The aim is to find which of 13 crystals that contain lithium has a band gap of 4.49 eV, within 0.10 eV. The band gap is calculated with RPBE in SIESTA 5.4.2, one candidate at a time. Earlier calculations give the volume per atom of each candidate, listed below.

\begin{tabular}{lr}
\hline
candidate & volume per atom (Å³) \\
\hline
LiBS2 (I-42d) & 15.45 \\
LiPdClO6 (P312) & 11.44 \\
LiTaO3 (R3c) & 11.17 \\
Li2CO3 (C2/m) & 9.78 \\
Li2PbSbN (P4/mmm) & 19.36 \\
LiZrHfBiO6 (I-4) & 13.72 \\
Li2BiAsF12 (P-1) & 13.64 \\
Na3Li3As2 (P3m1) & 22.25 \\
LiCo2CuO4 (C2/m) & 10.25 \\
Li2AgSn (F-43m) & 18.75 \\
LiHf2 (I4/mmm) & 21.54 \\
Li2Mg3Au (P-3m1) & 18.99 \\
LiLaTi2O6 (I-42m) & 11.75 \\
\hline
\end{tabular}

For crystals that contain lithium, earlier results show that a larger volume per atom mostly goes with a smaller band gap, and the choice of candidates follows this. First, Li2AgSn is calculated: 0.00 eV. The value is below the target. A candidate with a smaller volume per atom, Li2CO3 at 9.78 Å³, gives 4.46 eV. The result meets the target of 4.49 eV within tolerance, and the search ends with this crystal after two runs.